Finding the share of Ti replaced by Ge at which TiO2 (P6_222) reaches a chosen formation energy

For TiO2 (P6_222), the task is to find the share of Ti replaced by Ge at which the formation energy comes to −2.113 eV/atom, give or take 0.080 eV/atom. The runs were done with r2SCAN in GPAW. Since the calculations can only be done at 0, 33.3, 66.7 and 100 %, the question really comes down to which of these settings gets closest.

I started at 33.3 %, which gives −2.672 eV/atom. That is too low, and one run alone does not tell which way to go, so the second run is at 66.7 %. It gives −2.165 eV/atom. This result is within the tolerance, which ends the search.